### Screening crystals that contain zinc for a target formation energy

The task is to find, among 12 crystals that contain zinc, one with a formation energy of -0.347 eV/atom to within 0.060 eV/atom. I run SevenNet-l3i5+D3(BJ) in SevenNet for one candidate after another. The volume per atom of each candidate is known from earlier calculations and is listed below.

| candidate | volume per atom (Å³) |
|---|---|
| Zn3PbTe4 (P3m1) | 31.87 |
| MgZnSn2O6 (Pmc2_1) | 11.21 |
| ZnSnO3 (C2/m) | 12.49 |
| ZnCdSe2 (R3m) | 25.63 |
| Mg5ZnHg4Te6S4 (Pm) | 29.22 |
| Zn2Al2Se5 (P-3m1) | 22.20 |
| ZnO (zinc blende) | 12.13 |
| Zn2PI (R3m) | 24.71 |
| Mg4ZnCdO6 (Pm) | 10.13 |
| Zn4Cd3Se3S4 (R3m) | 23.23 |
| MgZn4CdO6 (Cm) | 12.78 |
| NaZnBO3 (C2/c) | 10.20 |

Earlier results for crystals that contain zinc show that those with a larger volume per atom mostly have a higher formation energy. I use this to choose the next candidate. My first run is for NaZnBO3, and the result is -1.948 eV/atom. Too low, so I move to a larger volume per atom and pick Mg5ZnHg4Te6S4 (29.22 Å³). The result is -0.570 eV/atom. The result is below the target. Next is Zn3PbTe4, with a larger volume per atom of 31.87 Å³, which gives -0.315 eV/atom. This is the crystal I was looking for, so the search ends here.